Here is a search problem. Which of these 13 crystals that contain tellurium has a band gap of 2.793 eV to within 0.090 eV? We answer it with GPAW at the HSE06@PBE level, one candidate after another. A relaxation with PBEsol provided the crystal structures for these calculations.

To guide the choice, we use the mean atomic mass, which is known for all candidates:

```
candidate,mean atomic mass (u)
Cs2TeI6 (Fm-3m),128.3
Sr3TeO2 (P-3m1),70.4
Y2TeO6 (R-3),44.6
Mg3Te2Se (I-4m2),67.8
ZrGeTe4 (Cmc2_1),112.4
Sn4TeS7 (R3m),68.9
Zn6Te2SeS3 (P3m1),68.6
Ge2TeSe (R-3m),88.0
KNaTe (P4/nmm),63.2
NaAsTeSe (P3m1),76.1
Zn4TeSeS2 (P-42m),66.5
Zn3Te2Se (C222),88.4
K2LaLuTe4 (C2/m),112.8
```

Earlier results for crystals that contain tellurium show that those with a higher mean atomic mass mostly have a smaller band gap. We use this to guide the choice. As a first try we take Y2TeO6. The calculated band gap is 4.980 eV. That's above the target. Next is Ge2TeSe, whose mean atomic mass is higher at 88.0 u, and it gives 0.453 eV. A linear estimate from the last two results suggests a mean atomic mass of roughly 65.6 u. We take Zn4TeSeS2, whose mean atomic mass of 66.5 u is nearest, and get 2.100 eV. Drawing a straight line through the last two points, we expect the target near a mean atomic mass of 57.5 u. The closest candidate left is KNaTe, at 63.2 u. Its result is 2.800 eV. This crystal meets the target, and we have found it after four runs.